In this example, the question is at which biaxial strain in the (001) plane the mean nearest-neighbour distance of CaCu2O4 (I4_1/a) reaches 1.9091 Å, within 0.0010 Å. To answer it, we run calculations with PBEsol in VASP. Keep in mind that runs can only be done at the following settings: -4.5, -3, -1.5 and 0 %.

The first calculation, at 0 %, gives 1.9140 Å.

So far the value is too high. Since stretching a crystal usually moves its atoms apart, the next setting should lie on the side this points to, so we try -1.5 %. It gives 1.9091 Å. Since this lies within the tolerance, no further runs are needed.